The aim is to find, among 11 crystals that contain indium, a crystal whose effective electron mass is 0.50 mₑ to within 0.02 mₑ. Candidates are calculated one after another using mBJ in VASP. Prior to these calculations, all structures were relaxed using PBEsol.

Previous calculations give the following band gaps for the candidates.

\begin{tabular}{lrr}
\hline
candidate & structure & band gap (eV) \\
\hline
AlIn2AsP2 & I-4m2 & 1.778 \\
YScInN3 & P3m1 & 2.071 \\
ScAl2InN4 & P3m1 & 2.514 \\
Sc2Zn2AlInO8 & Cm & 3.607 \\
LiInO2 & P4\_12\_12 & 3.616 \\
ScInSi2O7 & C2/m & 5.794 \\
GaIn2BAs4 & I-4 & 1.251 \\
AlGaInAs3 & P3m1 & 1.046 \\
Sc5GaInN7 & Cm & 1.711 \\
ZnGaInSe4 & I-4 & 2.191 \\
Al3InCd2Se8 & C2 & 2.672 \\
\hline
\end{tabular}

Among crystals that contain indium, a larger band gap has in earlier results mostly gone together with a larger effective electron mass. The search makes use of this tendency.

The first candidate is AlIn2AsP2, with an effective electron mass of 0.14 mₑ. The value lies below the target. Moving to a larger band gap, the next choice is LiInO2 (band gap: 3.616 eV), with the result 0.49 mₑ. This candidate satisfies the target within the tolerance, which completes the search after two runs.